**Si4GeSnN8 (Pm): finding the biaxial strain in the (001) plane that gives a chosen band gap**

We seek the biaxial strain in the (001) plane at which the band gap of Si4GeSnN8 (Pm) comes to 2.361 eV, within 0.020 eV. Each run is a calculation with PBE in GPAW 26.7.0. The available runs are limited to -1.5, 0, +1.5 and +3 %.

At 0 %, the calculation yields 2.634 eV.

The value exceeds the target. To learn the direction, we try +3 %, which gives 2.354 eV.

The tolerance is satisfied. The search therefore ends.